**Biaxial strain in the (001) plane as a handle on the volume per atom of HfVSe4 (Pc)**

The goal is to find the biaxial strain in the (001) plane at which the volume per atom for HfVSe4 (Pc) comes to 22.23 Å³, within 0.03 Å³. I ran SevenNet-l3i5 calculations in SevenNet 0.13.0 at several settings. For reference, the setup only allows runs at -0.75, 0, +0.75 and +1.5 %.

I started at +1.5 % and got 22.58 Å³. The current value is too high, and stretching a crystal usually gives it more volume. That makes +0.75 % the sensible next step. It gave 22.41 Å³. The linear estimate from the last two runs is about -0.04 %. I used the nearest available setting, 0 %, and got 22.25 Å³. That sits within the tolerance of the target, so no further runs are needed. Total: three runs.